### Searching among crystals that contain barium for a chosen minimum direct gap

This study searches among 10 crystals that contain barium for one with a minimum direct gap of 2.355 eV, to within 0.080 eV, calculating candidates one by one with revPBE in GPAW. The crystal structures used here had been relaxed beforehand with r2SCAN. Each candidate's mean atomic mass, which is already available, is given in the table below.

| candidate | structure | mean atomic mass (u) |
|---|---|---|
| BaSiF6 | P2/m | 34.9 |
| Ba3HfTi2O9 | Amm2 | 55.3 |
| BaCaHf2O6 | Pmm2 | 63.0 |
| BaHf2SnO6 | Pmm2 | 70.9 |
| BaSrTi2O6 | Fm-3m | 41.7 |
| Ba2YTaO6 | Fm-3m | 64.1 |
| Ba3Zr2HfO9 | Cmmm | 61.1 |
| BaTiF6 | P2/m | 37.4 |
| BaSrHf2O6 | Fm-3m | 67.8 |
| Ba3HfSn2O9 | Cmmm | 64.8 |

The search is guided by a trend seen in earlier results for crystals that contain barium, where a higher mean atomic mass mostly comes with a larger minimum direct gap.

We begin with Ba2YTaO6, for which the calculation gives 3.503 eV.

The value is above the target. The next candidate therefore has a lower mean atomic mass: BaSrTi2O6, at 41.7 u, gives 1.867 eV.

Since the last result is too low, Ba3Zr2HfO9 is chosen next for its higher mean atomic mass of 61.1 u. The calculation gives 3.538 eV.

The result lies above the target, so the next choice is Ba3HfTi2O9, with a lower mean atomic mass of 55.3 u. This gives 2.340 eV.

Its result matches the target of 2.355 eV within the tolerance, so the search stops after four runs with this crystal.